Finding the pressure that gives KNaTa2O6 (Amm2) the right band gap

The aim here is to find the pressure at which the band gap of KNaTa2O6 (Amm2) reaches 2.186 eV, within 0.005 eV. Calculations with optB88-vdW in SIESTA 5.4.2 provide the answer. The geometry of each crystal came from an earlier relaxation with PBEsol, a method other than the one used for the values here. Because runs can only be performed at 0, 2.5, 5, 7.5 and 10 GPa, the question comes down to choosing among these settings.

To begin with, a run at 0 GPa gives 2.139 eV. Since the opening run was already at an extreme setting and fell short, the search could only move in one direction from there. It turned next to 5 GPa, which yields 2.189 eV. With 2.189 eV at 5 GPa, the target is met, and the search ends after two runs.